### Finding the biaxial strain in the (001) plane that gives AlAsO4 (I-4) a chosen in-plane stress

Calculations with PBE in CP2K 2026.2 are used to find the biaxial strain in the (001) plane at which the in-plane stress of AlAsO4 (I-4) comes to -0.243 GPa, within 0.050 GPa. For this question the available settings are -1.6, -0.8, +0.8 and +1.6 %. No other values can be computed.

Starting at +1.6 %, the calculation gives 0.521 GPa. Here the value is too high, and more stretching needs more tensile stress. This points to +0.8 % as the next setting, which yields 0.273 GPa.

A linear estimate from the last two results places the target near -0.86 %, so the next run is at -0.8 %, the closest setting. It gives -0.267 GPa. The result lies within the tolerance, and the search stops here.